The question is which strain along [111] under uniaxial stress brings the transverse strain of TiN (rock salt) to 0.50 %, within 0.05 %. Calculations with RPBE in VASP answer it. The set of possible settings is limited to -2, -1, +1 and +2 %.

Starting at +2 % yields -0.48 %. The value so far is too low. It is known that a crystal that is stretched in one direction usually shrinks across it. This points to -1 %. The run there gave 0.25 %. A straight line through the last two runs reaches the target near -2.0 %. The nearest available setting is -2 %. It gives 0.51 %. This is close enough to 0.50 %. The search is complete.